**Finding the strain along [100] under uniaxial stress that gives Ta2O5 (Pmmn) a chosen band gap**

We want the band gap of Ta2O5 (Pmmn) to come to 2.11 eV, within 0.01 eV, and ask which strain along [100] under uniaxial stress achieves this. The answer comes from PBEsol calculations in VASP. Only the settings -1, -0.5, 0, +0.5 and +1 % are open to calculation, and no values in between can be tried.

Starting at -1 %, we find 2.16 eV. An extreme setting was used first, and it produced a value above what we want. The search can only go one way from there. The next run, with -0.5 %, gives 2.14 eV.

The result has moved towards the target without reaching it, so we go further, to 0 %, and find 2.11 eV. We have our answer: 0 %, giving 2.11 eV. It took three runs to get there.